We look for the strain along [001] under uniaxial stress at which the density of V2Co3Cu3 (C2/m) reaches 8.513 g/cm³ within 0.004 g/cm³, and answer this with PET-OMat-S calculations in UPET. Calculations are possible at -4.5, -3, -1.5 and 0 % and at no intermediate or further settings.

At 0 %, the first run yields 8.448 g/cm³.

The value so far is too low. Since stretching a crystal usually lowers its density, the next run moves to -3 %, which gives 8.511 g/cm³. This lies within the tolerance of the target, so the search ends.